We seek the thickness of a film with (11-20) faces at which SrCaO2 (P-6m2) has a minimum direct gap of 1.779 eV, to within 0.020 eV. The minimum direct gap is calculated with HSE06+D3(BJ) using VASP 6.6.1. Structural relaxation was carried out separately, with PBEsol, prior to these calculations. Consider only 3.4, 5.1, 6.8 and 8.5 Å, since runs at any other setting are not possible here.

At 8.5 Å, the calculation yields 1.905 eV. The first value is too high, and it was obtained at an end of the range. Only one direction is left. Setting 6.8 Å gives 1.821 eV. The value moved toward the target but did not reach it, so we continue to 3.4 Å. The result is 1.553 eV. Since the target falls between the values at 3.4 Å and 6.8 Å, we try 5.1 Å, which lies in between, and obtain 1.772 eV. The result is within the tolerance of the target value, so no further run is needed. The search took four runs.